One of 8 crystals of space group P4/nmm is wanted with a mean nearest-neighbour distance of 2.6374 Å, within 0.0200 Å. Candidates are calculated one at a time with HSE06, using the unnamed code. The table below lists the mean atomic mass of each candidate, which is already known.

```
candidate  mean atomic mass (u)
NiRuGe                       77
Lu2BiP                      147
YCuSO                        50
WO3                          58
CrWPO                        71
ZrNiGe2                      74
Lu2BiN                      143
Lu2BiAs                     158
```

The choice is guided by a trend seen in earlier results for crystals of space group P4/nmm: those with a higher mean atomic mass mostly have a larger mean nearest-neighbour distance as well. The search starts with Lu2BiAs, which gives 2.7908 Å. Since the value is above the target, the search moves to a crystal with a lower mean atomic mass, namely Lu2BiN (143 u), which gives 2.4510 Å. Following a straight line through the last two points leads to a mean atomic mass of about 151 u. The best match left is Lu2BiP, with 147 u, and the calculation returns 2.7356 Å. After three runs, the search ends without a match. Judging by the results gathered so far and the rule that steered the search, the crystal we are looking for should have its mean atomic mass somewhere between 143 u and 147 u, yet none of the candidates still untried falls in that window. The nearest result came from Lu2BiP, at 2.7356 Å.